# A crystal with a chosen density among crystals of two elements

Which of 11 crystals of two elements has a density of 8.36 g/cm³, within 0.30 g/cm³? We calculate the density for one candidate at a time, using LDA in Quantum ESPRESSO 7.5. The table below gives the known mean atomic mass of every candidate.

| candidate | structure | mean atomic mass (u) |
|---|---|---|
| VS | WC type | 42 |
| TiGa3 | I4/mmm | 64 |
| Al3Cu | Cu3Au type | 36 |
| MgSe | wurtzite | 52 |
| Si7Sn | P-43m | 39 |
| BN | P6_3/mmc | 12 |
| HfAl3 | I4/mmm | 65 |
| MoN | P6_3/mmc | 55 |
| Fe2Ge3 | P-4c2 | 66 |
| Pt5Mo | Cm | 179 |
| TiH2 | I4/mmm | 17 |

I used a trend from earlier results for crystals of two elements. In these, a higher mean atomic mass mostly comes with a higher density. The search begins with Pt5Mo. Its density is 20.13 g/cm³. Since the result is too high, we look for a lower mean atomic mass. Fe2Ge3 has 66 u. Its result is 8.49 g/cm³. This result is within the tolerance, so the search is over. This is the crystal we wanted.